Runs with MACE-MPA-0 in MACE determine at which biaxial strain in the (001) plane the volume per atom of MgZnO2 (I-42d) equals 12.316 Å³, within 0.009 Å³. For this question, the workflow performs runs at -0.75, 0, +0.75 and +1.5 % and at no intermediate setting.

The search begins at -0.75 %, with a result of 12.194 Å³.

The value so far is too low. Since stretching a crystal usually gives it more volume, the search moves to +0.75 %, which gives 12.312 Å³. The target of 12.316 Å³ is met within the tolerance, so no further run is needed.